Using PBEsol in SIESTA 5.4.2, I searched for the thickness of a film with (110) faces that brings the minimum direct gap of ZnO (zinc blende) to 1.37 eV, within 0.02 eV. The settings are limited to 4.8, 6.5, 8.1 and 9.7 Å, so any run has to use one of them.

I began with a run at 8.1 Å and got 1.47 eV. The result lies above the target, but one run says nothing about the direction, so I added a run at 4.8 Å. That gave 1.78 eV. This took the value further from the target. I went the other way, to 9.7 Å, and got 1.37 eV. Since this lies within the tolerance, no further runs were needed. The search took three runs in total.